# Determination of the pressure that gives Ti2TaAl6 (C222) the required lattice parameter a

This section describes a search for the pressure that brings the lattice parameter a of Ti2TaAl6 (C222) to 4.85 Å, within 0.02 Å. All runs use PET-MAD-S 1.6 in UPET 0.3.1. The set of admissible settings is restricted to 0, 5, 10 and 20 GPa.

A first calculation is carried out at 0 GPa. It gives 5.03 Å. The present value is too high. As pressure usually shortens the lattice parameters, the appropriate next setting is 10 GPa. The calculation at this setting gives 4.85 Å. This value agrees with the target of 4.85 Å within the tolerance, so no further run is required.